The question considered here is which strain along [100] under uniaxial stress gives Co2NiSi6 (I4/mmm) a volume per atom of 13.18 Å³, to within 0.01 Å³. It is answered with MACE-MPA-0 calculations carried out in MACE. The set of settings at which calculations were possible is limited to -2, -1, 0, +1 and +2 %.

Calculated at 0 %, the value is 13.08 Å³. Given that the present result is too low, and given that stretching a crystal usually gives it more volume, the appropriate next setting is +1 %. It gives 13.13 Å³.

Drawing a straight line through the two most recent results suggests about +2.0 %. The run is therefore made at +2 %, the nearest available setting, and yields 13.18 Å³. Since this agrees with the target of 13.18 Å³ to within the tolerance, the search concludes after three runs.

For reference, the table below lists every run discussed so far, arranged in the order of execution.

| strain (%) | volume per atom (Å³) |
|---|---|
| 0 | 13.08 |
| 1 | 13.13 |
| 2 | 13.18 |